## Searching crystals of space group Cm that contain sulfur for one with the wanted formation energy

I looked for one of 11 crystals of space group Cm that contain sulfur with a formation energy of −1.0703 eV/atom within 0.0300 eV/atom, calculating the candidates one by one with r2SCAN+D3(BJ)-ATM in the unnamed plane-wave code. From earlier calculations, the volume per atom of each candidate is as follows:

| candidate | volume per atom (Å³) |
|---|---|
| Ga4Se3S | 24.0 |
| Hg3SeS2 | 26.8 |
| Ga4Te3S | 28.5 |
| CaMg2ZnCd2S6 | 24.0 |
| TaWS4 | 18.8 |
| Ga4TeSe2S | 25.5 |
| NbReMoS6 | 18.4 |
| Zn3SeS2 | 20.3 |
| Ga4Te2SeS | 27.0 |
| Zn3Ga3SbAs2S3 | 22.0 |
| Zn3Ga3Sb2AsS3 | 23.0 |

Past results for crystals of space group Cm that contain sulfur show the volume per atom and formation energy rising together for the most part, with a larger volume per atom generally meaning a higher formation energy. That shaped the order of the search.

1. For Ga4Te3S, the first candidate, the formation energy came out as −0.4852 eV/atom.
2. With the result too high, I turned to Zn3Ga3Sb2AsS3, which has a smaller volume per atom (23.0 Å³), and obtained −0.5618 eV/atom.
3. That is too high, so the next candidate had a smaller volume per atom: NbReMoS6, at 18.4 Å³. It gave −1.0697 eV/atom.

So this is the crystal in question, and the search ended after three runs.